Finding the biaxial strain in the (0001) plane at which Li2TaNbO6 (R-3) reaches a wanted volume per atom

We look for the biaxial strain in the (0001) plane at which Li2TaNbO6 (R-3) has a volume per atom of 10.21 Å³ (to within 0.03 Å³), using PBEsol in Quantum ESPRESSO 7.5. Runs can be performed at -2.4, -1.2, 0, +1.2 and +2.4 %, but not at any intermediate setting.

A first run at 0 % gives 10.55 Å³.

The result so far is too high. Since stretching a crystal usually gives it more volume, we move to -2.4 %, which gives 10.23 Å³.

This lies within the tolerance, which completes the search.